The question is at which biaxial strain in its plane the band gap of WS2 (single layer) reaches 1.69 eV, within 0.04 eV. I answered it with PW91 calculations in FLEUR MaX-R8.1. I took structures that had already been relaxed with PBE. The runs are limited to 0, +1, +2 and +3 %.

At 0 %, the first result is 1.82 eV. Since the first run already used a setting at the end of the range, there was nowhere to go but back. Its value had been too high. I moved to +1 %. That run gives 1.60 eV. Between the neighbouring settings 0 % and +1 %, the result passes through 1.69 eV. Neither of them lands within the tolerance, though. +1 % comes closest, with 1.60 eV. If the result changed linearly between them, the target would sit at roughly +0.6 %.